# Setting the ionisation energy of Al2InSb3 (I-4m2): a search over thickness of a film with (100) faces

Target: an ionisation energy of 4.92 eV for Al2InSb3 (I-4m2), within 0.01 eV. Variable: thickness of a film with (100) faces. Method: r2SCAN in VASP 6.6.1. The available settings are limited to 4.4, 6.7, 8.9 and 11.1 Å.

At 6.7 Å the result is 4.98 eV. Since the value is too high and a single run gives no direction, the next run is at 4.4 Å. Result: 5.18 eV. The value moved away from the target, so the next run is on the other side, at 11.1 Å. It gives 4.93 eV. The target is 4.92 eV, and this result is within tolerance. The search ends after three runs.